For Cu7Ag (P-6m2) we search for the pressure that gives a mean nearest-neighbour distance of 2.350 Å within 0.003 Å. Each run is a PBEsol calculation in VASP 6.6.1. The setup allows runs at 0, 3, 6, 9 and 12 GPa and at nothing in between.

We start at 0 GPa and get 2.360 Å. Our last value was too high, and since pressure usually brings the atoms closer together, we know where to look next. The run at 6 GPa gives 2.328 Å. From the last two runs, a straight line predicts the target at roughly 1.9 GPa. The nearest setting on offer is 3 GPa. It yields 2.343 Å. The search ends without a match. The target of 2.350 Å lies between the results for 0 GPa and 3 GPa, which are neighbouring settings, but neither result is within the tolerance. The closer one is 3 GPa, with 2.343 Å. A straight line between the two results reaches the target at about 1.8 GPa.